# Tuning the mean nearest-neighbour distance of Na2NbCuO4 (P-6m2) by varying the pressure

To find the pressure at which Na2NbCuO4 (P-6m2) has a mean nearest-neighbour distance of 2.015 Å (within 0.002 Å), I ran PBE calculations in VASP 6.6.1. The set of possible settings is fixed: 0, 1.5, 3 and 6 GPa.

A first calculation at 0 GPa returns 2.033 Å. So far the value is too high. The next setting follows from the fact that pressure usually brings the atoms closer together, which points to 3 GPa. Its result is 2.020 Å. The last step went the right way but not far enough, so the next run is at 6 GPa, further along. It gives 2.008 Å. The target of 2.015 Å lies between the results for the neighbouring settings 3 GPa and 6 GPa, but neither is within the tolerance. The closer one is 3 GPa, at 2.020 Å. A straight line between the two results reaches the target at about 4.2 GPa.